The search seeks, among 10 crystals that contain oxygen, one with a band gap of 5.6 eV to within 0.1 eV, calculating each candidate in turn with WC in GPAW. Known values of mean atomic mass for the candidates are as follows.

```
candidate         structure  mean atomic mass (u)
ScInO3                 P3m1                 41.55
K3NaTe2O6               P-3                 40.96
SiO2                 P6_222                 20.03
Ti2SnPbO6              P4mm                 51.76
ZnO             zinc blende                 40.69
ScGaO3             P6_3/mmc                 32.54
Mg3ZnO4              P4/mmm                 25.29
GeSnO4                P-4m2                 42.56
LaCuO3     cubic perovskite                 50.09
BaSrTi2O6               R3m                 41.67
```

For crystals that contain oxygen, earlier results indicate that the band gap mostly falls as the mean atomic mass rises: a higher mean atomic mass usually means a smaller band gap. This informs the selection. Starting with Ti2SnPbO6, the result is 0.8 eV. Too low, so the search turns to a lower mean atomic mass, choosing Mg3ZnO4 (25.29 u), which gives 2.6 eV. To raise the result, SiO2, with a lower mean atomic mass of 20.03 u, is calculated next: 5.6 eV. It is thus the crystal sought, found after three runs.